Which of 13 films with (100) faces has a work function of 3.908 eV, within 0.040 eV? To answer this, the work function is computed with PBE, using the unnamed plane-wave code, for one candidate at a time.

Earlier calculations give the mean nearest-neighbour distance of each candidate, as listed in the following table.

```json
[
  {"candidate": "LaIrGe3(100)", "crystal structure": "I4mm", "film": "11.2 Å", "mean nearest-neighbour distance (Å)": 2.599},
  {"candidate": "LaAl3Ag(100)", "crystal structure": "I4mm", "film": "13.1 Å", "mean nearest-neighbour distance (Å)": 2.741},
  {"candidate": "FeNiB2(100)", "crystal structure": "I-4m2", "film": "5.9 Å", "mean nearest-neighbour distance (Å)": 1.918},
  {"candidate": "VO2(100)", "crystal structure": "P4_2/mnm", "film": "11.5 Å", "mean nearest-neighbour distance (Å)": 1.854},
  {"candidate": "Al5CoCu(100)", "crystal structure": "–", "film": "9 Å, Cu at the surface", "mean nearest-neighbour distance (Å)": 2.500},
  {"candidate": "VTeO(100)", "crystal structure": "Cmmm", "film": "9.6 Å", "mean nearest-neighbour distance (Å)": 2.111},
  {"candidate": "IrSi(100)", "crystal structure": "Pnma", "film": "8.4 Å", "mean nearest-neighbour distance (Å)": 2.389},
  {"candidate": "VAl3(100)", "crystal structure": "I4/mmm", "film": "5.7 Å", "mean nearest-neighbour distance (Å)": 2.663},
  {"candidate": "GaBi(100)", "crystal structure": "P4/nmm", "film": "4.7 Å", "mean nearest-neighbour distance (Å)": 3.035},
  {"candidate": "YScInN3(100)", "crystal structure": "Imm2", "film": "5.0 Å", "mean nearest-neighbour distance (Å)": 2.220},
  {"candidate": "Fe3Co2Pt(100)", "crystal structure": "P2/m", "film": "19.0 Å", "mean nearest-neighbour distance (Å)": 2.456},
  {"candidate": "ZrTaIr2Si2(100)", "crystal structure": "Pmn2_1", "film": "7.8 Å", "mean nearest-neighbour distance (Å)": 2.471},
  {"candidate": "FeNi(100)", "crystal structure": "C2/m", "film": "16.5 Å", "mean nearest-neighbour distance (Å)": 2.485}
]
```

Earlier results for films with (100) faces indicate that the mean nearest-neighbour distance and the work function mostly move in opposite directions. Candidates with a larger mean nearest-neighbour distance are therefore expected to have a smaller work function.

The first candidate is Al5CoCu(100), whose work function comes out as 4.455 eV.

Because the last result is too high, the search moves to a crystal with a larger mean nearest-neighbour distance, namely LaAl3Ag(100) (2.741 Å). The result is 3.928 eV.

This crystal meets the target of 3.908 eV within the tolerance, and the search ends after two runs.